**Search over biaxial strain in the (0001) plane for a given minimum direct gap of AlIn3O6 (R3)**

The runs below seek the biaxial strain in the (0001) plane at which AlIn3O6 (R3) has a minimum direct gap of 1.39 eV, within 0.01 eV. All of them were carried out with PBE in CP2K 2026.2. Because runs are possible only at -1.6, -0.8, 0, +0.8 and +1.6 %, any setting outside this list lies beyond what the data set can address.

The first run, at -0.8 %, gives 1.60 eV.

The value is above the target. Since one run alone does not tell in which direction to go, a second one follows at +0.8 %, giving 1.47 eV.

Drawing a straight line through the two most recent results puts the target at about +1.78 %. The closest setting that can be used is +1.6 %, which gives 1.39 eV.

With this the search was complete, since the result is within the tolerance.